Finding a wanted longitudinal speed of sound among crystals that contain tantalum

The task is to identify, from 10 crystals that contain tantalum, a crystal whose longitudinal speed of sound equals 5.732 km/s within 0.100 km/s. I proceed candidate by candidate, calculating the longitudinal speed of sound with PET-OMAD-S in UPET 0.3.1. From earlier calculations, the volume per atom of each candidate is already known. I list these values in the following table.

| candidate | structure | volume per atom (Å³) |
|---|---|---|
| TaSi2C3 | I-4m2 | 11.596 |
| ZrTa2 | Fmmm | 18.814 |
| TiTa2VC4 | C2/m | 10.148 |
| Ta3VN4 | P-6m2 | 10.130 |
| TaC | WC type | 11.318 |
| HfTa2NbC4 | Pmm2 | 11.239 |
| HfTaVC2 | R3m | 12.252 |
| TaZn3 | Cu3Au type | 14.454 |
| Zr2Ta2CN | P3m1 | 14.669 |
| TaMoN | P3m1 | 12.545 |

In earlier results for crystals that contain tantalum, the volume per atom and the longitudinal speed of sound have mostly moved in opposite directions, a larger volume per atom going with a lower longitudinal speed of sound. I follow this trend in picking the next candidate.

A first calculation, for Zr2Ta2CN, gives 5.151 km/s.

Since the value falls short of the target, the next candidate should have a smaller volume per atom. I chose TaMoN (12.545 Å³) and obtained 5.671 km/s.

The search is over: this is the crystal that meets the target of 5.732 km/s.